For HgTe (P3_221), we are looking for the pressure that gives a mean nearest-neighbour distance of 2.7232 Å within 0.0007 Å. Each run is an r2SCAN calculation in VASP 6.6.1. Only 0, 0.5, 1 and 2 GPa are open to us as settings for the runs.

We started at 0 GPa and got 2.7158 Å.

A value that is too low from the very end of the range narrows things down to one side. Our next run therefore used 1 GPa, and it returned 2.7274 Å.

Drawing a straight line through the last two results puts the target near 0.64 GPa. We ran the closest available setting, 0.5 GPa, and got 2.7236 Å.

We are now within the tolerance of the target, so no further runs are needed. In total the search took three runs.